Tuning the transverse strain of AgMo (Cmmm) by strain along [100] under uniaxial stress

We search for the strain along [100] under uniaxial stress that brings the transverse strain of AgMo (Cmmm) to -1.2 % within 0.1 %, using MACE-MPA-0 in MACE. Runs are available at -2.4, -1.2, +1.2 and +2.4 % and at no other setting.

The first run, at -1.2 %, gives 0.6 %.

It is known that a crystal that is stretched in one direction usually shrinks across it. As the present result is too high, the search continues with +2.4 % and finds -1.3 %.

This falls inside the tolerance, and no further run is needed.

Exactly -1.2 % would follow, by interpolation between the runs, at about +2.21 %.